The aim is to find the pressure that gives CsPbBr3 (cubic perovskite) a band gap of 1.55 eV, to within 0.06 eV. We run calculations with PBE in the unnamed code to find it. Only the following settings are possible for the runs: -2, -1, 0, 0.3, 0.7, 1.5, 3, 5 and 10 GPa.

The first result, at -2 GPa, is 2.17 eV.
The search started at one end of the range, and the result was too high. That leaves only the settings on one side. I chose 0.7 GPa for the next run. The result was 1.66 eV.
From the last two runs, a straight line puts the target near 1.28 GPa. We use 1.5 GPa, which is nearest. This gives 1.52 eV.
That is close enough to the target of 1.55 eV. The search stops here.